The task: find which of 13 crystals that contain niobium reaches a formation energy of −1.3624 eV/atom, within 0.1000 eV/atom, calculating one candidate at a time with PBEsol in Quantum ESPRESSO.

The table lists the known mean atomic mass of every candidate.

| candidate | mean atomic mass (u) |
|---|---|
| Ti2NbW3N6 (P3m1) | 69 |
| Ta3NbC2 (P2_1/m) | 110 |
| Zr2NbMoB8 (Pmmm) | 38 |
| Ta5Nb (R-3m) | 166 |
| TiTa2Nb2N5 (P-6m2) | 67 |
| Ti3NbH8 (Pm-3m) | 20 |
| SrZr2Nb2Pb2O12 (R-3m) | 56 |
| Ba2NbSbTe6 (P-3m1) | 125 |
| TiNb2Ru3 (P4/mmm) | 89 |
| Ca2TiNbO6 (Pmm2) | 32 |
| ZrNb2N3 (P-3m1) | 53 |
| Ba3ZrNb2O9 (P4/mmm) | 56 |
| HfTaNb5N7 (Cm) | 66 |

Among crystals that contain niobium, a higher mean atomic mass mostly goes with a higher formation energy, according to earlier results. The search uses this.

1. First comes Ca2TiNbO6, which gives −3.0431 eV/atom.
2. The value is too low, so Ta3NbC2 is tried next for its higher mean atomic mass of 110 u. It gives −0.6432 eV/atom.
3. A linear estimate from the last two results points to a mean atomic mass of about 87 u. The nearest remaining candidate is TiNb2Ru3, at 89 u, which gives −0.3733 eV/atom.
4. TiNb2Ru3 does not follow the rule of thumb: its result is further from the target. Other factors besides the mean atomic mass play a part, and the search continues. Since the result exceeds the target, I choose SrZr2Nb2Pb2O12, with a lower mean atomic mass of 56 u. It yields −2.7005 eV/atom.
5. By a straight line through the last two points, the target lies at a mean atomic mass near 75 u. The closest candidate left, Ti2NbW3N6 at 69 u, yields −0.9983 eV/atom.
6. Through the last two results, a straight line meets the target near a mean atomic mass of 66 u. HfTaNb5N7, with 66 u, is closest of those left and gives −1.3170 eV/atom.

Being close enough to −1.3624 eV/atom, this crystal ends the search.